### Search over biaxial strain in the (001) plane for a chosen in-plane stress of AlGaIn2O6 (Cm)

We want the biaxial strain in the (001) plane at which AlGaIn2O6 (Cm) has an in-plane stress of -2.59 GPa, to within 0.20 GPa. To find it we run PET-OMAD-S in UPET at several settings. Runs are possible only at -1.6, -0.8, +0.8 and +1.6 %.

A first calculation at -0.8 % yields -1.26 GPa. The value so far is too high. Since more stretching needs more tensile stress, the next setting to try is -1.6 %, which gives -2.57 GPa. That meets the target: at -1.6 % the result is -2.57 GPa, after two runs in total.